A target density among crystals of space group R-3m

We're looking through 10 crystals of space group R-3m for a density of 3.292 g/cm³, with a tolerance of 0.200 g/cm³. The density of each candidate is calculated with LDA in GPAW 26.7.0 as we go. Each candidate comes with a known mean atomic mass:

```json
[
  {"candidate": "AlSb", "mean atomic mass (u)": 74.37},
  {"candidate": "Cu2ICl", "mean atomic mass (u)": 72.36},
  {"candidate": "Si3Ge", "mean atomic mass (u)": 39.22},
  {"candidate": "GaInN2", "mean atomic mass (u)": 53.14},
  {"candidate": "La2GaAg4Pb", "mean atomic mass (u)": 123.28},
  {"candidate": "Hf2NiRuSi2", "mean atomic mass (u)": 95.49},
  {"candidate": "RbKPb2O3", "mean atomic mass (u)": 83.85},
  {"candidate": "GaS", "mean atomic mass (u)": 50.89},
  {"candidate": "Ba2PCl", "mean atomic mass (u)": 85.27},
  {"candidate": "Ba2SO", "mean atomic mass (u)": 80.68}
]
```

Because earlier results for crystals of space group R-3m show a higher mean atomic mass mostly paired with a higher density, the mean atomic mass guides which candidate to try. First up is La2GaAg4Pb, at 9.522 g/cm³. That is too high, so a crystal with a lower mean atomic mass comes next: GaInN2, with a mean atomic mass of 53.14 u. It gives 8.243 g/cm³. The result exceeds the target, and the search turns to a lower mean atomic mass. The choice is Si3Ge, at 39.22 u, which yields 3.205 g/cm³. So this is the crystal we were looking for.